The runs below search 16 crystals of space group Pm-3m that contain nitrogen for one with a Young's modulus of 492.7 GPa, within 20.0 GPa. Candidates are taken in turn, and each is calculated with PBEsol in Quantum ESPRESSO. Earlier calculations give the volume per atom of each candidate, and these values are listed in the following table.

| candidate | volume per atom (Å³) |
|---|---|
| Zr4PN3 | 13.42 |
| ScAl3N4 | 9.18 |
| Sc4SN3 | 12.61 |
| Sr3SbN | 27.00 |
| Ca3SbN | 22.16 |
| HfNb3CN3 | 10.83 |
| Hf3CdN4 | 11.75 |
| InNi3N | 11.13 |
| Cr3AlN | 10.82 |
| Ti3NbN4 | 9.64 |
| Ti4C3N | 9.72 |
| YTi3N4 | 10.56 |
| Zr4C3N | 12.48 |
| Zr3HfN4 | 11.68 |
| La3AlN | 25.48 |
| Ca3SiN | 21.33 |

Since earlier results for crystals of space group Pm-3m that contain nitrogen show that those with a larger volume per atom mostly have a lower Young's modulus, the volume per atom served as a guide in choosing the next candidate.

The first candidate is La3AlN, which gives 112.8 GPa. Since the value lies below the target, the search moves to a smaller volume per atom and takes YTi3N4 (10.56 Å³), which yields 416.5 GPa. That result is too low, so the next candidate is a crystal with a smaller volume per atom: Ti3NbN4, whose volume per atom is 9.64 Å³. It gives 504.9 GPa. This crystal is the one that was looked for, and the search stopped here.